Among 10 oxygen vacancies, I searched for the one whose defect formation energy is 5.52 eV, with a tolerance of 0.10 eV. I calculated the defect formation energy for each candidate in turn using PBE in Quantum ESPRESSO.

The following table shows the outward shift of the neighbours of the candidates, as known from earlier calculations.

```
candidate   crystal structure                                                     defect  mean outward shift of neighbours (Å)
BaCaTi2O6                P4mm                  O vacancy (site 3 of 4), cell of 29 atoms                                 -0.12
LaAlO3                 I4/mcm                  O vacancy (site 2 of 2), cell of 39 atoms                                  0.00
SiGe3O8                    C2                  O vacancy (site 4 of 4), cell of 23 atoms                                 -0.28
Ta3NbO10                   Pm                 O vacancy (site 3 of 10), cell of 27 atoms                                  0.01
Rb2Hf2O5               P4/mmm                  O vacancy (4-fold site), cell of 35 atoms                                  0.10
Ba3Ti2TaO9             P4/mmm                  O vacancy (site 4 of 4), cell of 29 atoms                                  0.19
SiGeO4                P-42_1m        O vacancy (next to 2 Ge and 1 Si), cell of 23 atoms                                 -0.17
Bi2SeO2                I4/mmm                                O vacancy, cell of 24 atoms                                 -0.04
Al2GaInO6                  Cm  O vacancy (next to 2 Al, 1 Ga and 1 In), cell of 29 atoms                                 -0.03
ZrHf3O8                  P2/m                  O vacancy (site 4 of 4), cell of 23 atoms                                 -0.02
```

Among oxygen vacancies, a larger outward shift of the neighbours mostly goes with a higher defect formation energy, according to earlier results. This helped me decide which candidate to try.

My first calculation was for the O vacancy in Bi2SeO2, with a result of 3.16 eV. The value was too low. I therefore picked the O vacancy in Rb2Hf2O5, with a larger outward shift of the neighbours of 0.10 Å, and got 6.14 eV. The value was too high. I therefore picked the O vacancy in Ta3NbO10, with a smaller outward shift of the neighbours of 0.01 Å, and got 5.57 eV. So this is the crystal I was searching for, and I stopped at this point.